**Finding the right biaxial strain in the (100) plane for a chosen volume per atom in WMo5 (C2/m)**

Calculations with MACE-MPA-0, run in MACE 0.3.16, are used here to find the biaxial strain in the (100) plane that brings the volume per atom of WMo5 (C2/m) to 16.214 Å³ within 0.020 Å³. Not every setting is open to calculation. Runs can be carried out at 0, +1, +2 and +3 % only.

The search opens at 0 %, with a result of 15.730 Å³. The result so far is too low, and physics points the way: stretching a crystal usually gives it more volume. Moving accordingly to +2 % gives 16.035 Å³. A linear estimate puts the target at about +3.2 %. With +3 % as the closest available setting, the calculation returns 16.200 Å³. Close enough: the search is complete.